## Selecting from crystals of space group Imm2 by density

This search goes through 15 crystals of space group Imm2 to find one whose density is 4.928 g/cm³, within 0.300 g/cm³. Candidates are run one at a time with PBEsol in VASP. Each candidate's mean atomic mass is known in advance. The values are:

| candidate | mean atomic mass (u) |
|---|---|
| GaInBP3 | 48.05 |
| SiGeSn | 73.14 |
| Zr2TaRuO8 | 49.37 |
| Cd3Te2S | 104.08 |
| CdHg2Te2S | 133.47 |
| Al6InAs2P5 | 41.53 |
| Al4GaP4N | 31.56 |
| WMo3N2 | 83.28 |
| BeCd4Te3Se2 | 99.94 |
| HfTaSiO6 | 53.72 |
| Ga5SbAs4 | 77.01 |
| Ga2Se3 | 75.27 |
| CoCuAg | 76.78 |
| Ga2B3P5 | 32.67 |
| CoRu3 | 90.54 |

Earlier results for crystals of space group Imm2 show that those with a higher mean atomic mass mostly have a higher density. This guides which candidate to try next.

1. The first candidate is Ga5SbAs4, and its density comes out as 5.378 g/cm³.
2. The result is above the target. We move to a crystal with a lower mean atomic mass, SiGeSn at 73.14 u, and obtain 4.824 g/cm³.

Its result is within the tolerance, so the search stops here with this crystal as the answer.